The question in this part is which of 10 crystals with the Heusler structure has a net spin moment per atom of 1.031 μB, within 0.030 μB, where the net spin moment per atom is calculated for one candidate at a time with PBE in CP2K.

The density of states near the Fermi level of each candidate is already known from earlier calculations and is listed in the table below.

| candidate | DOS within 0.2 eV of the Fermi level (states/eV per atom) |
|---|---|
| Ru2ReSi | 1.381 |
| MnNi2Si | 0.650 |
| MnCd2Rh | 0.660 |
| Co2NiGe | 1.079 |
| Ni2WSb | 1.008 |
| Co2PtGe | 1.109 |
| Zn2RhRu | 1.310 |
| MnNi2Sn | 0.625 |
| Co2PdGe | 1.019 |
| MnNi2Sb | 0.583 |

Since earlier results for crystals with the Heusler structure show that a higher density of states near the Fermi level generally comes with a smaller net spin moment per atom, this was used as a guide in the search.

1. The first calculation was done for Ni2WSb, and the result is 0.247 μB.
2. This is too low, so the next candidate should have a lower density of states near the Fermi level: MnNi2Sb, with a density of states near the Fermi level of 0.583 states/eV per atom, which gives 1.026 μB.

MnNi2Sb meets the target with 1.026 μB, so the search ends after two runs.